This section seeks the pressure at which TaVCrC (P-3m1) attains a volume per atom of 11.748 Å³, to within 0.020 Å³, using LDA as implemented in VASP. Calculations are available only at 0, 3, 6 and 12 GPa, so the answer can be given only in terms of these settings.

Starting at 3 GPa, the first run returns 11.622 Å³.

It is established that pressure lowers the volume per atom. As the value found up to this point is too low, the search continued at 0 GPa, where the calculation gave 11.757 Å³.

This falls within the tolerance around the target of 11.748 Å³, so the search closes after two runs.